In this example we search for a value of the pressure. At that value, the mean nearest-neighbour distance of MgNi3C (Pm-3m) should be 2.053 Å, give or take 0.002 Å. We use PBE in SIESTA for every run. Keep in mind that only a few settings are available. They are 0, 3, 6 and 12 GPa.

We begin at 12 GPa. The first run gives 2.029 Å.

The current value is too low. Here the physics helps, since pressure usually brings the atoms closer together. The next setting is therefore 3 GPa. It gives 2.056 Å.

One result is above the target and one is below. They come from 3 GPa and 12 GPa. So we run at 6 GPa, between them, and obtain 2.047 Å.

We are left with two neighbouring settings, 3 GPa and 6 GPa. Their results enclose the target, 2.053 Å. Still, neither is close enough. The best we have is 3 GPa, which gives 2.056 Å. A linear estimate puts the target at about 4.0 GPa.